This study seeks the biaxial strain in the (0001) plane that brings the volume per atom of Al2CuAg (P-6m2) to 14.75 Å³, within 0.02 Å³, by means of r2SCAN calculations with the unnamed plane-wave code. The available runs are restricted to settings of -1.5, -1, -0.5 and 0 %.

A first calculation is made at 0 %, giving 14.86 Å³. The current value is too high. As stretching a crystal usually gives it more volume, the appropriate next setting is -0.5 %, for which the calculation returned 14.75 Å³. The target is thus met at -0.5 %, where the value is 14.75 Å³. In total, two runs were needed.